We want to find, among 10 crystals that contain silicon, one with a band gap of 6.377 eV, give or take 0.100 eV. Candidates are calculated one after another with HSE06@PBE in GPAW. Before these calculations, all structures had been relaxed using PBEsol.

For every candidate, the mean atomic mass is known in advance and is listed below.

| candidate | structure | mean atomic mass (u) |
|---|---|---|
| Si5GeN8 | F-43m | 23.22 |
| ZrHf2Si3O12 | P1 | 40.25 |
| SiGeAs2O | Cc | 53.31 |
| Hf2SiGeO8 | Immm | 48.81 |
| NaCaSiHO4 | P2_1 | 19.52 |
| HfSiGe2O8 | C2 | 39.99 |
| Si2CN4 | Aea2 | 17.74 |
| HfSi2Ge3N8 | C2 | 40.33 |
| YTaSiGeO8 | I-4m2 | 41.55 |
| Al2SiO5 | C2/c | 20.26 |

Previous results for crystals that contain silicon point to a trend: a higher mean atomic mass mostly comes with a smaller band gap. The search follows this trend.

The first candidate is SiGeAs2O, and its band gap comes out as 1.313 eV. Too low, then, so we look for a lower mean atomic mass and pick NaCaSiHO4 (19.52 u). The result is 6.354 eV. That makes this the crystal we were after, and the search is complete.